Which of 13 crystals of space group Cm has a formation energy of -1.6673 eV/atom, within 0.0600 eV/atom? We calculate the formation energy one candidate at a time with PBE+D3(BJ) in CP2K. The table below lists the mean nearest-neighbour distance of each candidate from earlier calculations.

| candidate | mean nearest-neighbour distance (Å) |
|---|---|
| MgZn2CdS4 | 2.378 |
| As2P5Cl3 | 2.390 |
| BiSb3Te4Se2 | 2.979 |
| Si2Sn | 2.425 |
| Ga3InO6 | 1.933 |
| AlB5PN5 | 1.521 |
| MgZn2CdTe4 | 2.689 |
| Ga3In2As3P2 | 2.444 |
| MgZn2CdO4 | 2.018 |
| GaAlSb2 | 2.663 |
| MgZn2CdSe4 | 2.502 |
| Zn3Cd2O5 | 2.030 |
| As2P5I3 | 2.507 |

We choose candidates using a trend from earlier results for crystals of space group Cm: where the mean nearest-neighbour distance is larger, the formation energy is mostly higher.

1. We begin with MgZn2CdTe4 and obtain a formation energy of -0.5466 eV/atom.
2. Too high, so we pick MgZn2CdO4, with a smaller mean nearest-neighbour distance of 2.018 Å, and get -1.5907 eV/atom.
3. From the last two points, a straight line gave about 1.969 Å for the mean nearest-neighbour distance at the target. Ga3InO6, with 1.933 Å, was nearest among those left and gave -1.6987 eV/atom.

The search therefore ends with this crystal as the one we are looking for.